At which share of Cu replaced by Pd does the density of CuRh (WC type) come to 10.5 g/cm³? The tolerance is 0.1 g/cm³. Runs are done with PET-OMat-S in UPET. The choice is limited to 0, 33.3, 66.7 and 100 %. Runs at other settings are not possible.

The first run is at 100 %. It gives 11.8 g/cm³. Run one was at an extreme setting. The value was above the target. Only one direction is left to search. 66.7 % was tried next. Result: 11.4 g/cm³. The last step went the right way but not far enough. The next run is at 0 %. It gives 10.5 g/cm³. This lies within the tolerance. The search ends.